Using PBEsol in VASP, we calculate the maximum zone-centre phonon frequency without LO shift of 11 crystals of space group Pnnm one by one until a value of 308.0 cm⁻¹, within 10.0 cm⁻¹, turns up.

We start from the bulk modulus of each candidate, known from earlier calculations:

| candidate | bulk modulus (GPa) |
|---|---|
| OsP2 | 230 |
| FeS2 | 174 |
| OsAs2 | 186 |
| RuAs2 | 170 |
| FeP2 | 201 |
| RuP2 | 208 |
| FeTe2 | 111 |
| CuSe2 | 80 |
| CoSe2 | 128 |
| SrCl2 | 11 |
| OsS2 | 194 |

Earlier results for crystals of space group Pnnm show that those with a higher bulk modulus mostly have a higher maximum zone-centre phonon frequency without LO shift. We use this to guide the choice.

The calculation for RuP2, our first candidate, gives a maximum zone-centre phonon frequency without LO shift of 509.5 cm⁻¹.

The value is above the target. A lower bulk modulus is therefore sought, and FeTe2 (111 GPa) is calculated next, giving 277.6 cm⁻¹.

A straight line through the last two results puts the target at a bulk modulus of about 124 GPa. Of the remaining candidates, CoSe2 comes closest, with 128 GPa, and gives 266.9 cm⁻¹.

CoSe2 does not follow the rule of thumb: its result lies further from the target. Other things besides the bulk modulus matter, and the search continues. Because the result is too low, RuAs2 is calculated next. Its bulk modulus of 170 GPa is higher, and it yields 305.6 cm⁻¹.

This is the crystal we were looking for, so the search ends here.